## Searching crystals with the rutile structure for a target density of states near the Fermi level

One candidate at a time, calculations with PBE in GPAW determine the density of states near the Fermi level until one of 10 crystals with the rutile structure gives 0.992 states/eV per atom within 0.020 states/eV per atom. Each candidate comes with a known mean atomic mass, given below.

| candidate | mean atomic mass (u) |
|---|---|
| OsO2 | 74 |
| V2N | 39 |
| IrO2 | 75 |
| RhO2 | 45 |
| PtO2 | 76 |
| RuO2 | 44 |
| TaO2 | 71 |
| PdF2 | 48 |
| CuO2 | 32 |
| Hf2N | 124 |

In earlier results for crystals with the rutile structure, the density of states near the Fermi level is mostly lower when the mean atomic mass is higher. The candidates are chosen with this in mind.

A calculation for RhO2, the first candidate, gives a density of states near the Fermi level of 0.651 states/eV per atom. Too low. A candidate with a lower mean atomic mass follows, namely CuO2 at 32 u, and yields 0.985 states/eV per atom. The search ends here, after two runs, with this crystal as the answer.